At what pressure would the lattice parameter c of Ga3AlAs4 (Amm2) reach 11.355 Å, within 0.020 Å? Calculations with PBE in GPAW 26.7.0 were used to find out. Only a fixed set of settings was available for the simulations: 0, 2, 4, 6 and 8 GPa.

At 2 GPa, the starting point, the result was 11.392 Å.

The value so far was too high. Since pressure usually shortens the lattice parameters, the next run used 6 GPa, which gave 11.206 Å.

The results at 2 GPa and 6 GPa fell on either side of the target, so the search moved to 4 GPa, which gave 11.293 Å.

In the end the target of 11.355 Å was bracketed but not met. The results for the neighbouring settings 2 GPa and 4 GPa both fell outside the tolerance, with 2 GPa nearer at 11.392 Å. Joining them with a straight line gave an estimate of about 2.7 GPa for the point where the target would be reached.